Screening crystals that contain oxygen by band gap

Our aim was to identify, among 15 crystals that contain oxygen, a crystal with a band gap of 2.358 eV to within 0.200 eV. Each candidate's band gap was calculated in turn with LDA in VASP 6.6.1. The table below lists the formation energy of the candidates, taken from calculations carried out earlier.

| candidate | structure | formation energy (eV/atom) |
|---|---|---|
| BaCaTi2O6 | I-42m | -3.5166 |
| NaTaNbCuO6 | R3 | -2.5991 |
| Li4Si3GeO10 | P1 | -2.7590 |
| MgZn2CuO4 | Pm | -1.7316 |
| La3LuO6 | Cm | -3.7939 |
| LaYTa2O8 | C2 | -3.6359 |
| CrMoO6 | P42_12 | -1.9952 |
| LaGaO3 | R-3c | -3.1120 |
| Li2TaNbO6 | Amm2 | -2.8029 |
| SiGeSn2O8 | Immm | -2.2524 |
| GaInCd3SnO8 | Cm | -1.6967 |
| LuAlO3 | R32 | -3.5485 |
| Sr2TiNbO6 | P4/mmm | -3.4584 |
| WMoO5 | I4mm | -2.1754 |
| Sc2GaInO6 | P-3m1 | -2.8366 |

Earlier results for crystals that contain oxygen show that those with a higher formation energy mostly have a smaller band gap, and this was used to guide the choice of candidates. We began with NaTaNbCuO6 and obtained a band gap of 0.800 eV. Since the value lay below the target, the next candidate was LaGaO3, which has a lower formation energy of -3.1120 eV/atom, and its calculation returned 3.961 eV. The last two results, joined by a straight line, suggest a formation energy of about -2.8519 eV/atom. The nearest remaining candidate is Sc2GaInO6 (-2.8366 eV/atom), for which we found 2.285 eV. This is the crystal that was sought, so the search ended here after three runs.